Finding the biaxial strain in the (0001) plane that gives MoS2 (P6_3/mmc) a chosen band gap

For MoS2 (P6_3/mmc), we search for the biaxial strain in the (0001) plane that gives a band gap of 1.10 eV within 0.01 eV. The calculations use r2SCAN+rVV10 in VASP 6.6.1. The available settings are -3, -2, -1 and 0 %, and no others.

We start at 0 % and obtain 1.01 eV. A first result below the target at the outermost setting leaves only one direction open. The search therefore turns to -1 % and finds 1.05 eV. From a linear estimate through the last two runs, the target lies at about -2.2 %. The closest setting we can use is -2 %, which gives 1.10 eV. The value falls within the tolerance, and the search concludes here.

For reference, the table below collects every run from the preceding paragraphs in chronological order.

| strain (%) | band gap (eV) |
|---|---|
| 0 | 1.01 |
| -1 | 1.05 |
| -2 | 1.10 |